### Screening crystals of space group Pnnm for a target linear thermal expansion coefficient at 300 K

We look among 9 crystals of space group Pnnm for one with a linear thermal expansion coefficient at 300 K of 8.9 ×10⁻⁶/K, within 0.2 ×10⁻⁶/K. The candidates are calculated one after the other with PBEsol, using Quantum ESPRESSO 7.5.

For each candidate, the bulk modulus is already known from previous calculations. These values are collected below.

\begin{tabular}{lr}
\hline
candidate & bulk modulus (GPa) \\
\hline
FeP2 & 201.2 \\
CaCl2 & 22.0 \\
RuTe2 & 123.8 \\
RuP2 & 208.4 \\
RuSe2 & 150.2 \\
RuAs2 & 169.6 \\
OsP2 & 228.2 \\
OsS2 & 192.0 \\
FeTe2 & 112.0 \\
\hline
\end{tabular}

The choice is guided by earlier results for crystals of space group Pnnm, in which those with a higher bulk modulus mostly have a smaller linear thermal expansion coefficient at 300 K.

The first candidate is RuP2, whose linear thermal expansion coefficient at 300 K comes out as 4.8 ×10⁻⁶/K. That is too low, so the next candidate is a crystal with a lower bulk modulus: RuSe2, whose bulk modulus is 150.2 GPa. It gives 7.0 ×10⁻⁶/K. Assuming a straight line through the last two results gives an estimated bulk modulus of 99.9 GPa. Of the candidates still open, FeTe2, with 112.0 GPa, is closest. It gives 9.0 ×10⁻⁶/K. Since this agrees with 8.9 ×10⁻⁶/K, the crystal sought has been found, after three runs.